Looking for the biaxial strain in the (0001) plane that puts the maximum atomic spin moment of Ti4CrN3 (P6_3/mmc) at 2.24 μB to within 0.02 μB, using PBEsol calculations in VASP 6.6.1. The available settings are limited to -1, -0.5, 0, +0.5 and +1 %, and the answer must be sought among these.

We started at 0 % and got 2.07 μB. Below target. A second run at +0.5 % should show the direction. It gives 2.17 μB. The linear estimate says about +0.85 %. We ran the nearest available setting, +1 %, and got 2.23 μB. This falls within the tolerance of the target, and the search ends after three runs.